This page tracks a search for the strain along [001] under uniaxial stress that brings the volume per atom of TiNiSi (half-Heusler) to 14.631 Å³ within 0.010 Å³, with each run done in UPET 0.3.1 at the PET-OMat-S level. Because runs can only be done at -1.2, 0, +1.2 and +2.4 %, the question has to be settled at one of these settings.

The search begins at -1.2 %, where the value is 14.362 Å³.

Our current value is too low. Physics points the way here: stretching a crystal usually gives it more volume. Following that, we moved to +1.2 % and obtained 14.543 Å³.

Drawing a straight line through the last two results puts the target near +2.4 %, so we run at +2.4 %, the closest setting available, and get 14.631 Å³.

The result is within the tolerance, which completes the search after three runs.